The task is to find, among 8 films with (110) faces that contain hydrogen, a crystal whose ionisation energy is 3.0 eV, within 0.1 eV. Each candidate is calculated in turn with PBE as implemented in Quantum ESPRESSO.

Earlier calculations provide the band gap for every candidate. These values are collected below.

| candidate | crystal structure | film | band gap (eV) |
|---|---|---|---|
| RbNaHI(110) | P4mm | 6.1 Å | 3.19 |
| LaH3(110) | Fm-3m | 7.9 Å | 1.08 |
| CaHF(110) | half-Heusler | 11.6 Å | 3.89 |
| K2SiHF5(110) | – | 12 Å, H at the surface | 4.74 |
| SrCa2H2F4(110) | – | 10 Å, H at the surface | 4.51 |
| CsH(110) | CsCl type | 8.2 Å | 2.05 |
| AlHO2(110) | Pnma | 6.9 Å | 3.15 |
| GeSnH(110) | – | 9 Å, H-capped, H at the surface | 0.56 |

Among films with (110) faces that contain hydrogen, a larger band gap has mostly gone together with a higher ionisation energy in earlier results, and the choice of candidates is guided by this.

The search begins with RbNaHI(110). Its ionisation energy is 4.6 eV. This is too high, so a crystal with a smaller band gap comes next: LaH3(110), whose band gap is 1.08 eV. It gives 3.0 eV. This crystal matches the target of 3.0 eV within the tolerance and is the one that was looked for.